## Searching among crystals of space group P4/mmm that contain selenium for a target formation energy

The search covers 13 crystals of space group P4/mmm that contain selenium, of which one with a formation energy of −0.5048 eV/atom, to within 0.0600 eV/atom, is required. Each candidate is calculated individually with PBEsol in VASP 6.6.1. Each candidate is listed below with its mean atomic mass, which does not need to be calculated.

```
candidate   mean atomic mass (u)
Pb4Te2SeS                  149.4
WSeO6                       44.9
La2Ti2SeO5                  53.3
Sn4Te2SeS                  105.1
CaSn3SeS3                   71.4
Mn5CdSe                     66.6
Sn2TeSe                    111.0
SrCaW2Se6                   96.9
La2AlGaSe6                  84.8
HgPb3Te3Se                 160.5
ZrVSe4                      76.3
SnPbSe2                    121.0
ZrPbSeO2                    81.9
```

Among crystals of space group P4/mmm that contain selenium, a higher mean atomic mass has in earlier results mostly gone together with a higher formation energy. The search draws on this tendency.

Sn4Te2SeS is calculated first and gives −0.3068 eV/atom. The result lies above the target. A candidate with a lower mean atomic mass is therefore selected, namely SrCaW2Se6, at 96.9 u, and its calculation yields −0.5264 eV/atom. This crystal is therefore the one sought, and the search ends.